Memo: which of the films with (001) faces meets the wanted ionisation energy

I want to find which of the 16 films with (001) faces reaches an ionisation energy of 7.9 eV, within 0.2 eV. To answer this I calculate one candidate at a time with PBEsol in VASP. I collected the mean nearest-neighbour distance of the candidates from earlier calculations in the following table.

```
candidate      crystal structure                     film  mean nearest-neighbour distance (Å)
Cs2Te(001)                  Pnma                   11.4 Å                                3.656
SiO2(001)                 rutile                   12.1 Å                                1.726
Sc2AlN3(001)              I4/mmm                    6.5 Å                                2.048
TiGe2O6(001)                  C2                   11.6 Å                                1.744
Na3PS4(001)                I-43m                   10.4 Å                                2.342
GaN(001)               rock salt                    8.4 Å                                2.087
TiO2(001)                   Pbcn                    9.8 Å                                1.830
SnTe(001)              rock salt                   15.7 Å                                3.026
CdBiS2Cl(001)               Pnma                   12.5 Å                                2.559
Mg2Cd3O5(001)                  –  12 Å, Mg at the surface                                2.197
LiScTe4(001)              P2_1/c                    7.0 Å                                2.809
KF(001)                        –    8 Å, K at the surface                                2.616
LiScO2(001)             P4_12_12                    9.9 Å                                1.924
YN(001)                        –   15 Å, Y at the surface                                2.362
ZnWO4(001)                  P2/c                    9.8 Å                                1.846
ZnO(001)               rock salt                    6.4 Å                                2.119
```

Earlier results for films with (001) faces show that those with a larger mean nearest-neighbour distance mostly have a lower ionisation energy. This relation guides the choice among the candidates.

1. The first candidate is SnTe(001), with an ionisation energy of 4.1 eV.
2. Below the target, so next comes TiGe2O6(001), whose mean nearest-neighbour distance is smaller at 1.744 Å. It gives 8.3 eV.
3. From the last two runs, a straight line reaches the target at a mean nearest-neighbour distance of about 1.866 Å. I took ZnWO4(001) (1.846 Å), the nearest one left, and got 7.8 eV.

The result meets the target value 7.9 eV, so this is the crystal I was looking for.